Screening crystals of space group Pm-3m that contain arsenic for a specified Debye temperature

With PET-OMat-S in UPET, 8 crystals of space group Pm-3m that contain arsenic are calculated one at a time until a Debye temperature within 8 K of 277 K is found.

The candidates and their mean nearest-neighbour distance, as obtained in earlier calculations, are set out below.

| candidate | mean nearest-neighbour distance (Å) |
|---|---|
| Sc4AsP3 | 2.6819 |
| GaAl3As4 | 2.6628 |
| Al4SbAs3 | 2.7212 |
| Sr3AsBr3 | 3.1472 |
| Ga3AlAs4 | 2.6824 |
| Al4AsP3 | 2.5691 |
| Al4As3P | 2.6231 |
| Sc4As3P | 2.7244 |

The choice is guided by earlier results for crystals of space group Pm-3m that contain arsenic: in most of them, a larger mean nearest-neighbour distance is accompanied by a lower Debye temperature.

The first candidate is Sc4AsP3, and its Debye temperature comes out at 482 K. The result exceeds the target. The next candidate therefore has a larger mean nearest-neighbour distance: Sr3AsBr3 (3.1472 Å), which gives 225 K. Too low. Moving to a smaller mean nearest-neighbour distance, the search takes Sc4As3P, whose mean nearest-neighbour distance is 2.7244 Å, and obtains 416 K. No crystal was found to meet the target of 277 K. According to the rule governing the search and the values obtained so far, the required mean nearest-neighbour distance lies between 2.7244 Å and 3.1472 Å, and none of the untried candidates lies within that span. Closest recorded value: 225 K, for Sr3AsBr3.